For Hf3SnSe2S6 (single layer), the biaxial strain in its plane giving a mean nearest-neighbour distance of 2.600 Å within 0.001 Å is located with MACE-MPA-0+D3(BJ) calculations in MACE 0.3.16. The accessible settings are limited to 0, +0.75, +1.5 and +3 %.

At 0 %, the first run yields 2.575 Å.

The result is too low. It is known that stretching a crystal usually moves its atoms apart, which points to +1.5 %. The run at +1.5 % gives 2.587 Å.

A linear estimate from the last two runs puts the target at about +3.12 %. The nearest setting available is +3 %, which gives 2.600 Å.

This meets the target within tolerance, which ends the search.